## Finding the biaxial strain in the (001) plane for a target band gap in Sc2GaInS6 (Cm)

The question is at which biaxial strain in the (001) plane the band gap of Sc2GaInS6 (Cm) reaches 1.425 eV, within 0.003 eV. Calculations with PBEsol in VASP 6.6.1 answer it. Calculations are available only at -2, -1, 0, +1 and +2 %.

At 0 %, the first run gives 1.401 eV. The first value lies below the target. One run cannot tell which way to move. A second run at -2 % gives 1.256 eV.

The value moved away from the target. We therefore try +1 %, in the opposite direction. This gives 1.417 eV. The direction was right, but the step was too short. We go further, to +2 %. This gives 1.430 eV. The settings +1 % and +2 % are neighbours. The target of 1.425 eV lies between their results. Neither result is within the tolerance. The closer one comes from +2 %, with 1.430 eV. A straight line between the two results reaches the target at about +1.6 %.